Among 9 crystals that contain scandium, one with an elastic constant C13 of 38.2 GPa, within 3.0 GPa, is sought. The elastic constant C13 is calculated for one candidate at a time at the PET-OMAD-S level with UPET 0.3.1.

Below, the candidates are given with the volume per atom known from earlier calculations.

| candidate | structure | volume per atom (Å³) |
|---|---|---|
| ScAu4 | I4/m | 17.17 |
| Sr2ScVO6 | P4/mmm | 12.19 |
| LaScSn | I4/mmm | 28.36 |
| Sc2GaN3 | I4/mmm | 10.66 |
| NaScPd2 | P4/mmm | 18.35 |
| Sr2ScTaO6 | P4/mmm | 13.15 |
| Sr2ScNbO6 | P4/mmm | 13.14 |
| ScAlP2 | R-3m | 17.10 |
| LaScPb | I4/mmm | 29.19 |

Among crystals that contain scandium, a lower elastic constant C13 has mostly been found together with a larger volume per atom in earlier work. The selection is guided accordingly. For Sr2ScVO6, chosen as the starting candidate, the elastic constant C13 is found to be 74.5 GPa. As the result is too high, NaScPd2 is calculated next, its volume per atom of 18.35 Å³ being larger. It yields 36.5 GPa. This crystal is therefore the one sought, and the search was ended after two runs.